Question: which biaxial strain in the (001) plane gives ZrHfO4 (Pc) a density of 8.481 g/cm³, to within 0.010 g/cm³? Runs with the unnamed plane-wave code at the PBEsol level settle it. Runs are available only at -2.4, -1.6, -0.8 and 0 %.

Starting at 0 %, we obtain 8.307 g/cm³. The value so far is too low. Since stretching a crystal usually lowers its density, the next setting is −0.8 %, which gives 8.394 g/cm³.

A straight line through the last two runs reaches the target near −1.60 %. The nearest available setting, −1.6 %, gives 8.483 g/cm³. That matches 8.481 g/cm³ within tolerance, so the search stops here, after three runs.